The question is which of 11 crystals of space group Cm has a shear modulus of 17.8 GPa, within 1.0 GPa. The shear modulus is calculated for one candidate at a time with PET-OMAD-S in UPET.

The candidates and their volumes per atom, as obtained in earlier calculations, are as follows:

```json
[
  {"candidate": "AlGa2As2P", "volume per atom (Å³)": 21.88},
  {"candidate": "GeSn2TeSe3", "volume per atom (Å³)": 26.07},
  {"candidate": "InAlN2", "volume per atom (Å³)": 12.82},
  {"candidate": "Si2Ge3Sn", "volume per atom (Å³)": 23.43},
  {"candidate": "AlGa2As3", "volume per atom (Å³)": 22.80},
  {"candidate": "HfCu2HgSeS3", "volume per atom (Å³)": 21.24},
  {"candidate": "In2IBr", "volume per atom (Å³)": 32.56},
  {"candidate": "Al2SbAs", "volume per atom (Å³)": 25.86},
  {"candidate": "Al3In3As2P4", "volume per atom (Å³)": 23.67},
  {"candidate": "CaMgMo2N6", "volume per atom (Å³)": 13.83},
  {"candidate": "Al6Sb3AsP2", "volume per atom (Å³)": 24.94}
]
```

Earlier results for crystals of space group Cm show that those with a larger volume per atom mostly have a lower shear modulus, which helps guide the choice of the next candidate.

First up is CaMgMo2N6, with a result of 45.3 GPa.

That is too high, so the next candidate should have a volume per atom that is larger: AlGa2As3, with 22.80 Å³. It gives 36.8 GPa.

Being too high, this calls for a candidate with a volume per atom that is larger. Al2SbAs, at 25.86 Å³, gives 31.8 GPa.

As the result lies above the target, the search continues with In2IBr, where the volume per atom is larger at 32.56 Å³, and obtains 8.9 GPa.

The value falls short, so the next choice is GeSn2TeSe3, whose volume per atom of 26.07 Å³ is smaller. Its result is 17.9 GPa.

This is the one we were after, which ends the search after five runs.